Question: which of 11 films with (001) faces has an ionisation energy of 6.6 eV, within 0.1 eV? We calculate the ionisation energy with TPSS in VASP, one candidate at a time. The geometries come from an earlier relaxation with r2SCAN, not from the method used for the values.

For every candidate, the band gap is available from earlier calculations. They are listed below.

```
candidate,crystal structure,film,band gap (eV)
BeO(001),P4_2/mnm,10.8 Å,5.701
CsReO4(001),I4_1/amd,7.3 Å,4.461
NaSbO2(001),C2/c,4.4 Å,2.748
NaI(001),rock salt,12.8 Å,4.087
HfO2(001),rutile,8.0 Å,3.455
AgCl(001),rock salt,13.6 Å,1.099
SiO2(001),C2/c,3.4 Å,5.138
HfSnO4(001),P2_1/m,13.6 Å,2.391
MgTe(001),rock salt,9.0 Å,0.766
SrZrO3(001),Pnma,8.6 Å,3.685
TaNO(001),P2_1/c,5.2 Å,1.985
```

Among films with (001) faces, a larger band gap has mostly gone with a higher ionisation energy in earlier results, so the search uses that.

First candidate: TaNO(001). Its ionisation energy comes out at 6.4 eV.

Below target. Next is HfSnO4(001), with a larger band gap of 2.391 eV. Result: 6.6 eV.

So this is the crystal we were looking for.